Objective: identify which of 14 point defects in crystals that contain gallium has a maximum gap near the Fermi level of 1.802 eV, within 0.090 eV. The maximum gap near the Fermi level is calculated for one candidate at a time with r2SCAN in the unnamed code.

For each candidate, the distance to the site's neighbours from earlier calculations is as follows.

```json
[
  {"candidate": "MgGa2SiN4", "crystal structure": "I-42m", "defect": "In-doped, cell of 40 atoms", "mean distance to neighbours (Å)": 2.117},
  {"candidate": "GaBiTeO6", "crystal structure": "P312", "defect": "Al-doped, cell of 54 atoms", "mean distance to neighbours (Å)": 1.916},
  {"candidate": "TaGaO4", "crystal structure": "P2/c", "defect": "6.25% S", "mean distance to neighbours (Å)": 2.304},
  {"candidate": "Ga4GeSb2Se", "crystal structure": "I-42m", "defect": "S-doped, cell of 40 atoms", "mean distance to neighbours (Å)": 2.500},
  {"candidate": "ScGa5N6", "crystal structure": "R3", "defect": "P-doped, cell of 24 atoms", "mean distance to neighbours (Å)": 2.253},
  {"candidate": "Sr6GaN5", "crystal structure": "P6_3/mcm", "defect": "O-doped, cell of 24 atoms", "mean distance to neighbours (Å)": 1.936},
  {"candidate": "Al2GaInSbAs3", "crystal structure": "P1", "defect": "16.7% Ge", "mean distance to neighbours (Å)": 2.471},
  {"candidate": "Al2GaB2N5", "crystal structure": "R3m", "defect": "Cd-doped, cell of 40 atoms", "mean distance to neighbours (Å)": 2.071},
  {"candidate": "Al2GaInN4", "crystal structure": "Cm", "defect": "Si-doped, cell of 32 atoms", "mean distance to neighbours (Å)": 1.799},
  {"candidate": "GaAlN2", "crystal structure": "Cm", "defect": "Cd-doped, cell of 36 atoms", "mean distance to neighbours (Å)": 2.174},
  {"candidate": "Al4GaP5", "crystal structure": "Imm2", "defect": "Si-doped, cell of 30 atoms", "mean distance to neighbours (Å)": 2.283},
  {"candidate": "GaTlTeSe", "crystal structure": "Ama2", "defect": "As-doped, cell of 32 atoms", "mean distance to neighbours (Å)": 2.468},
  {"candidate": "ScGaIn2O6", "crystal structure": "R3", "defect": "Ge-doped, cell of 40 atoms", "mean distance to neighbours (Å)": 1.950},
  {"candidate": "AlGa2In3P6", "crystal structure": "Cm", "defect": "N-doped, cell of 36 atoms", "mean distance to neighbours (Å)": 2.174}
]
```

Selection rule, valid for point defects in crystals that contain gallium: a larger distance to the site's neighbours mostly indicates a smaller maximum gap near the Fermi level, according to earlier results. For Cd-doped Al2GaB2N5, the first crystal calculated, the maximum gap near the Fermi level comes out as 2.688 eV. The value is too high. Si-doped Al4GaP5, with its larger distance to the site's neighbours of 2.283 Å, is calculated next and yields 1.802 eV. Si-doped Al4GaP5 meets the target with 1.802 eV. The search required two runs.